Selecting among crystals of three elements by minimum direct gap

Among 12 crystals of three elements, we look for one with a minimum direct gap of 3.4 eV, to within 0.2 eV. Candidates are calculated one after another with r2SCAN0 in VASP. All calculations start from structures that had been relaxed with r2SCAN.

For all candidates, the mean atomic mass is known in advance:

```
candidate         mean atomic mass (u)
Sc3AlO6 (R-3)                    25.78
TiWO5 (Pm)                       44.53
Rb2TeI6 (Fm-3m)                 117.77
Sc2Hf2O7 (Fd-3m)                 50.81
La2Zr2O7 (Fd-3m)                 52.02
ScVO4 (Cmcm)                     26.65
GaIn2N3 (P3m1)                   56.90
Y3InN4 (R-3m)                    54.70
LiNbSe3 (R3c)                    67.35
Na2GeO3 (Cmc2_1)                 27.77
Rb2ZrCl6 (Fm-3m)                 52.76
ScAl3O6 (R-3)                    22.19
```

The choice of candidate rests on a trend from earlier results for crystals of three elements. Those with a higher mean atomic mass mostly show a smaller minimum direct gap.

1. The calculation for La2Zr2O7, the first candidate, gives 6.7 eV.
2. This is too high, so the next candidate has a higher mean atomic mass: Rb2TeI6, at 117.77 u. It gives 3.0 eV.
3. The value falls short of the target. A crystal with a lower mean atomic mass is next, LiNbSe3 with 67.35 u, and it gives 2.2 eV.
4. The result for LiNbSe3 moved away from the target, against the rule of thumb. So the mean atomic mass is not all that counts, and the search goes on. Since the result was below the target, I moved to a lower mean atomic mass and took Y3InN4 (54.70 u). This gave 3.5 eV.

This is the crystal sought. It was found after four runs.